Task: find the pressure at which Al2O3 (C2/m) has a change in volume per atom of -3.573 %, within 0.200 %. The runs use PBEsol in VASP. Runs are possible only at 2.5, 5, 7.5 and 10 GPa.

We begin at 2.5 GPa and get -1.272 %. The first run sat at an end of the range. Its value was too high. So only the settings on one side are left. We try 7.5 GPa next and get -3.636 %. The result is close enough to -3.573 %. The search ends after two runs. Exactly -3.573 % would follow at about 7.37 GPa, by interpolation between the runs.